Searching crystals of space group Fm-3m for a given net spin moment per atom

The task is to pick from 11 crystals of space group Fm-3m the one whose net spin moment per atom comes within 0.050 μB of 1.092 μB. Calculations with PBEsol in VASP 6.6.1 are run for one candidate at a time. We start from structures that had already been relaxed with PBE. The table below lists, for each candidate, the density of states near the Fermi level obtained in earlier calculations.

```
candidate	DOS within 0.2 eV of the Fermi level (states/eV per atom)
Ni3Pd	1.65
MnFeCo6	1.51
KHf2TiO6	0.41
FeNi6Pt	1.20
Y2TiAlO6	0.43
La2CrFeO6	0.57
La2MnFeO6	0.26
MnFePt6	0.92
MnFePd6	0.85
MnFeNi6	0.78
Y2AlRuO6	0.39
```

Among crystals of space group Fm-3m, earlier results show that a higher density of states near the Fermi level mostly goes with a larger net spin moment per atom. This trend helps us decide which candidate to try next.

We start with La2CrFeO6, for which the calculation gives 0.732 μB. This is too low, so we turn to a crystal with a higher density of states near the Fermi level: MnFePt6, whose density of states near the Fermi level is 0.92 states/eV per atom. It gives 1.098 μB. This is the crystal we were looking for, and it took two runs to find it.